The question in this section is which of 14 sheets that contain cadmium has an ionisation energy of 7.332 eV, to within 0.100 eV. The ionisation energy was calculated one candidate at a time with rev-vdW-DF2 in VASP. Values of the band gap from earlier calculations are available for all the candidates and are listed in the table.

| candidate | form | band gap (eV) |
|---|---|---|
| CdSiCl6 | single layer | 3.720 |
| MnCdCl4 | single layer | 1.886 |
| CdH2O2 | single layer | 2.125 |
| CdSnCl4 | single layer | 2.986 |
| CdBr2 | parallel, Br over a deeper Br | 2.897 |
| CdSnP2S6 | single layer | 1.935 |
| CdPbBr4 | 2 layers | 2.678 |
| CdI2 | single layer | 2.343 |
| CdMoTeO6 | 2 layers | 3.038 |
| CdPSe3 | 2 layers | 1.164 |
| ZnCdH4O4 | single layer | 2.073 |
| CdCoCl4 | 2 layers | 0.370 |
| CdPTe3 | single layer | 0.712 |
| CdNi2Br6 | single layer | 0.826 |

In earlier results for sheets that contain cadmium, the band gap and the ionisation energy mostly rise together, with a larger band gap going with a higher ionisation energy, and this guided the choice.

I began with CdPTe3, which gives 5.252 eV.

Since the result is too low, I moved to CdI2, whose band gap is larger at 2.343 eV, and this gives 6.458 eV.

The last two results give a linear estimate of about 3.525 eV for the band gap. Among those left, CdSiCl6 comes nearest at 3.720 eV, and its result is 7.707 eV.

Based on a straight line through the last two results, the band gap needed is about 3.307 eV. The closest remaining candidate is CdMoTeO6 (3.038 eV), giving 8.202 eV.

The result for CdMoTeO6 moved away from the target, against the rule of thumb, so the band gap is clearly not all that matters. The search continues below. Since the result is too high, I moved to CdPbBr4, whose band gap is smaller at 2.678 eV, and this gives 6.931 eV.

A linear estimate based on the last two results suggests a band gap of about 2.792 eV. Of the remaining crystals, CdBr2 (2.897 eV) lies nearest to this, and its result is 7.352 eV.

This is close enough to 7.332 eV to meet the tolerance, so this crystal is the one that was wanted.